### HfTi7Si8 (Pm): biaxial strain in the (001) plane needed for a chosen mean nearest-neighbour distance

Target: a mean nearest-neighbour distance of 2.41 Å for HfTi7Si8 (Pm), within 0.01 Å, to be reached by adjusting the biaxial strain in the (001) plane. Runs use PBEsol in VASP. Calculations are available at -4.5, -3, -1.5 and 0 % and at no other settings.

Run one is at -3 % and gives 2.43 Å. Current result too high, and stretching a crystal usually moves its atoms apart, so the search moves to -4.5 %. Result: 2.41 Å. The search ends with this run, as the result lies within the tolerance.